## A search over biaxial strain in the (0001) plane for the wanted density of states near the Fermi level of TiCu (WC type)

Here is the question. At which biaxial strain in the (0001) plane does the density of states near the Fermi level of TiCu (WC type) reach 0.850 states/eV per atom, within 0.007 states/eV per atom? We answer it with LDA calculations in Quantum ESPRESSO 7.5. Nothing between the listed points is computed. The available settings are -2.4, -1.6, -0.8 and 0 %.

We start at 0 %. The result is 0.989 states/eV per atom.

With the extreme setting yielding an excessive value in the first run, the remaining candidates all lie on a single side. The subsequent calculation at -0.8 % returns 0.937 states/eV per atom.

Draw a straight line through the last two runs. It hits the target at about -2.14 %. The nearest setting we can use is -2.4 %, and it gives 0.847 states/eV per atom.

This meets the target 0.850 states/eV per atom within the tolerance. No more runs are needed.